At which biaxial strain in the plane normal to [111] does the shortest interatomic distance of MgO (rock salt) reach 2.053 Å, within 0.002 Å? This is determined by calculations with LDA in the unnamed plane-wave code. No settings other than -2.5, -2.08, -1.67, -1.25, -0.83, -0.42, 0, +0.42, +0.83, +1.25, +1.67, +2.08 and +2.5 % were considered in the calculations.

The value obtained in the first run, at +2.08 %, is 2.103 Å. The next run used +1.25 %, which gave 2.094 Å. This setting was chosen on the side indicated by physics, since stretching a crystal usually moves its atoms apart and the preceding value was too high. A linear estimate through the last two results gives about −2.53 %. The closest available setting, −2.5 %, is used next and yields 2.052 Å. This value lies within the tolerance, so the search was concluded after three runs.